Search among 10 crystals that contain titanium for an effective electron mass of 0.64 mₑ, tolerance 0.06 mₑ. Each candidate run separately with revTPSS in VASP 6.6.1. Structures were relaxed beforehand with a different method, PBEsol. Band gap of the candidates, from earlier calculations:

| candidate | structure | band gap (eV) |
|---|---|---|
| Zr2HfTiO8 | I-4 | 3.52 |
| ZrTiPb2O6 | Amm2 | 2.22 |
| TiWO5 | Pmc2_1 | 1.07 |
| TiSiO4 | Cmmm | 1.21 |
| Ba2HfTiO6 | P4/mmm | 2.42 |
| Li2TiSiO5 | P4/nmm | 3.52 |
| SrTiAl2O6 | P4/mmm | 0.40 |
| Li4ZrTiSi2O10 | P4mm | 3.43 |
| Ba3Ti2SnO9 | Pmm2 | 2.42 |
| HfTi2SiO8 | Pmm2 | 1.80 |

For crystals that contain titanium, a larger band gap mostly goes with a larger effective electron mass. That is from earlier results. We use it to pick the next candidate.

ZrTiPb2O6 first. Result: 0.30 mₑ. Too low a result points to a larger band gap, and Ba2HfTiO6, at 2.42 eV, is calculated next, yielding 0.61 mₑ. The crystal we looked for is found. The search ends.